Calculations with PET-OMAD-S, performed with UPET 0.3.1, are used to establish at which biaxial strain in the (010) plane the maximum zone-centre phonon frequency without LO shift of MgCdF4 (Cmmm) comes to 469 cm⁻¹ within 3 cm⁻¹. The settings open to calculation are restricted to -3, -1.5, 0, +1.5 and +3 %.

The starting point is 0 %, for which 480 cm⁻¹ is found. This value is too high. Since a single run does not show in which direction to proceed, a second run is made at -3 %. It gives 569 cm⁻¹.

The value moved away from the target. A run on the other side, at +3 %, follows and yields 461 cm⁻¹. Since the target falls between the values obtained at 0 % and +3 %, a run at +1.5 %, which lies between these settings, follows. The result is 468 cm⁻¹. The deviation from the target of 469 cm⁻¹ is within the tolerance, so the search stops here, after four runs in all.